### Selection of a crystal by net spin moment per atom from crystals that contain chromium

This search looked for a net spin moment per atom of 0.850 μB, within 0.030 μB, among 12 crystals that contain chromium. The net spin moment per atom was computed candidate by candidate with PBE in CP2K 2026.2.

Each candidate's mean nearest-neighbour distance, as obtained in earlier calculations, is given in the following table.

```
candidate         structure  mean nearest-neighbour distance (Å)
Ta2CrC3                Immm                                2.167
CrMoO6               P4/mmm                                1.850
CrW2S6O3               Cmmm                                2.021
TaCrCN                  R3m                                2.096
Cr2MoO9                Cmmm                                1.825
MnCrSe2              P4/mmm                                2.702
Na2CrInO4              C2/m                                2.155
LaCrO3     cubic perovskite                                2.116
ZnCr2Se4             spinel                                2.511
KCrAs2O7                 C2                                1.840
K6CrIrF12              R-3m                                2.265
NaCrO2                 R-3m                                2.122
```

Among crystals that contain chromium, a larger mean nearest-neighbour distance had mostly gone with a larger net spin moment per atom in earlier results. The search used this as a guide, within crystals that contain chromium only.

For Na2CrInO4, the first candidate, the result was 0.375 μB.

The result lay below the target. The next candidate, K6CrIrF12, had a larger mean nearest-neighbour distance (2.265 Å) and gave 0.150 μB.

K6CrIrF12 did not follow the rule of thumb: its result moved away from the target. Factors besides the mean nearest-neighbour distance played a part, and further candidates were calculated. Since the value fell short of the target, ZnCr2Se4 was chosen for its larger mean nearest-neighbour distance of 2.511 Å. Its result was 0.857 μB.

This was the crystal sought, and the search for 0.850 μB ended after three runs.